Among 17 crystals of four elements, one with an effective electron mass of 0.61 mₑ is sought. The tolerance is 0.02 mₑ. Calculations use LDA in CP2K and cover one candidate per run. The minimum direct gap of each candidate is known from earlier calculations. The values are listed below.

| candidate | structure | minimum direct gap (eV) |
|---|---|---|
| Sc6AlInN8 | C2/m | 0.43 |
| CuBiSbCl | P3m1 | 0.70 |
| ZrSnSe2S2 | P3m1 | 1.13 |
| RbKSn2O3 | R-3m | 0.82 |
| AlGa2In2As5 | Cm | 0.30 |
| Y2Al2GaN5 | R3m | 2.25 |
| Na3SeO4F | I4/mcm | 3.62 |
| ScInCu2O4 | C2/m | 1.19 |
| MgAlGaSe4 | I-4 | 2.13 |
| GaB3As2N2 | Pmm2 | 1.12 |
| YScIn2N4 | Cm | 1.38 |
| Al2GaIn3P6 | P3m1 | 0.75 |
| ScGaIn2O6 | R3 | 2.59 |
| AlInTeSe | P3m1 | 0.36 |
| ZnCdSn2O4 | Imm2 | 1.02 |
| AlGaB2N4 | P-42m | 3.37 |
| Al5SbAs2P2 | R3m | 0.79 |

The choice of candidates relies on earlier results for crystals of four elements. There, the effective electron mass mostly rises with the minimum direct gap. Those with a larger minimum direct gap mostly have a larger effective electron mass.

First, Al5SbAs2P2 is tried. Its effective electron mass is 0.33 mₑ.

The last result is too low. A crystal with a larger minimum direct gap is next. This is Y2Al2GaN5, with a minimum direct gap of 2.25 eV. It gives 0.24 mₑ.

With Y2Al2GaN5, the value moved the wrong way. So the minimum direct gap alone does not decide the outcome. Since the value is too low, Na3SeO4F follows. Its minimum direct gap of 3.62 eV is larger. The calculation gives 0.61 mₑ.

The tolerance is met. This crystal is the result of the search.